Target: a mean nearest-neighbour distance of 2.659 Å for InAs (wurtzite), within 0.002 Å. Setting varied: pressure. Method: PBE in VASP. Only the settings 0, 1, 2 and 3 GPa can be used here, so any value in between has to be judged from these runs.

Starting at 0 GPa, we obtain 2.678 Å.

At this point the result is too high. It is known that pressure usually brings the atoms closer together. Following that, the next run uses 1 GPa, and the value there is 2.660 Å. This falls inside the tolerance, so no further runs are needed. In total the search took two runs.